Search among crystals with the half-Heusler structure for a target maximum zone-centre phonon frequency without LO shift

To identify which of 13 crystals with the half-Heusler structure reaches a maximum zone-centre phonon frequency without LO shift of 185.30 cm⁻¹, within 4.00 cm⁻¹, the candidates are calculated in turn with PET-MAD-S 1.6 in UPET 0.3.1. The mean atomic mass of each candidate is already known and is listed below.

```
candidate	mean atomic mass (u)
LiMgHg	77.3
HfPdSn	134.5
MgAuSb	114.3
ScHgGe	106.1
MgAgSb	84.6
BaIBr	114.7
TiPdSn	91.0
ZrPdSn	105.5
YPdGe	89.3
HgHF	73.5
KInSn	90.9
YPdBi	134.8
InAgAu	139.9
```

For crystals with the half-Heusler structure, a higher mean atomic mass has mostly been found together with a lower maximum zone-centre phonon frequency without LO shift. The next candidate is chosen on this basis.

The search starts with TiPdSn, giving 219.69 cm⁻¹. Since the target has been exceeded, ZrPdSn is chosen for its higher mean atomic mass of 105.5 u, and it gives 200.47 cm⁻¹. The last two results, joined by a straight line, suggest a mean atomic mass of about 116.9 u. Among those left, BaIBr (114.7 u) is closest, and it gives 93.14 cm⁻¹. A mean atomic mass of about 106.8 u is estimated for the target by a straight line through the last two points. ScHgGe, with 106.1 u, comes nearest and yields 184.81 cm⁻¹. With this result, the search is concluded. This crystal meets the target.